Question: which biaxial strain in the (100) plane gives CoNiCu (Imm2) a density of 9.006 g/cm³, to within 0.030 g/cm³? Runs with SevenNet at the SevenNet-l3i5 level settle it. No setting other than -1.5, 0, +1.5 and +3 % can be run.

Starting at 0 %, we obtain 9.170 g/cm³. The current value is too high. Stretching a crystal usually lowers its density, so +3 % is the next choice, and it gives 8.805 g/cm³. A linear estimate from the last two runs puts the target at about +1.3 %, so we run the closest setting, +1.5 %, and get 8.995 g/cm³. This lies close enough to the target of 9.006 g/cm³, and the search is complete after three runs.